The minimum direct gap of crystals of four elements and a search for a target value

We look for a minimum direct gap of 0.7 eV, within 0.1 eV, among 13 crystals of four elements. The minimum direct gap is calculated with BLYP in SIESTA, one candidate at a time. The structures used here come from an earlier relaxation with PBE. Here is the mean atomic mass of each candidate. These values are already known.

```
candidate    structure  mean atomic mass (u)
NaSr2Ta3O10     P4/mmm                    56
La2YAlO6        P4/mmm                    49
KLaHf2Se6       P4/mmm                   101
BaAl2SnO6           R3                    41
AlGaIn2O6           R3                    42
Mg2TiGeO6           R3                    27
BaTi2PbO6         Pmm2                    54
NaZr2HO5            Cm                    32
ScPb2BiO6        Fm-3m                    76
ScAl2BN4            Pm                    21
BaCaTi2O6         Pmm2                    37
Pb4TeSeS2          R3m                   137
Ba2NaTa3O10     P4/mmm                    63
```

Earlier results give us a rule of thumb for crystals of four elements. When the mean atomic mass is higher, the minimum direct gap is mostly smaller. This guides which candidate we try. First candidate: ScAl2BN4. Its minimum direct gap is 2.6 eV. That is too high. So next we pick a crystal with a higher mean atomic mass: ScPb2BiO6, at 76 u. It gives 1.6 eV. A straight line through the last two results puts the target at a mean atomic mass of about 126 u. Of the crystals left, Pb4TeSeS2 comes nearest, at 137 u. It gives 0.7 eV. So the search ends here, after three runs. This is the crystal we wanted.